**Steering the mean nearest-neighbour distance of Sr2NbAlO6 (P4/mmm) with the strain along [001] under uniaxial stress**

At what strain along [001] under uniaxial stress does the mean nearest-neighbour distance of Sr2NbAlO6 (P4/mmm) reach 2.0860 Å, within 0.0003 Å? Calculations with PBEsol in VASP 6.6.1 answer the question. Runs were possible at a fixed set of values, namely -2, -1, 0, +1 and +2 %.

We start at 0 %. The result is 2.0780 Å.

So far the value is too low. Physics tells us that stretching a crystal usually moves its atoms apart. That points the search toward +1 %. The run there gives 2.0851 Å.

The step helped, but it fell short. We go further, to +2 %. There the value is 2.0859 Å.

The value falls within the tolerance. With three runs, the search is complete.